The search covers 16 crystals of space group Cmmm. For each candidate, GPAW calculates the formation energy with r2SCAN. The target is -2.722 eV/atom, with a tolerance of 0.100 eV/atom. The following table lists the mean atomic mass of the candidates, which is already known.

| candidate | mean atomic mass (u) |
|---|---|
| HfW7N8 | 99 |
| La2YTaO7 | 60 |
| Ta3Ga | 153 |
| Sr3HfSn2S9 | 64 |
| Ba2Cl2O | 72 |
| MoSiGe | 66 |
| TiNb5N6 | 50 |
| CdSn2Pb3Se6 | 120 |
| ZrGa2 | 77 |
| TiVSi2 | 39 |
| Al4NiPt2Ru | 82 |
| Cd6Te5Se | 116 |
| Hg6Te5Se | 160 |
| Al6Co2RhRu3 | 57 |
| Zn6Te5Se | 92 |
| Ta2CuAgS6 | 73 |

For crystals of space group Cmmm, earlier results show a trend. Where the mean atomic mass is higher, the formation energy is mostly higher. The choice of candidates follows this trend.

La2YTaO7 is calculated first. It gives -3.579 eV/atom.

This result is too low. The next candidate therefore has a higher mean atomic mass. It is HfW7N8, with a mean atomic mass of 99 u. Its result is -0.075 eV/atom.

A linear estimate from the last two results points to a mean atomic mass of about 70 u. The closest remaining candidate is Ba2Cl2O, with 72 u. Its result is -2.760 eV/atom.

The sought crystal has been found. No further candidates are checked.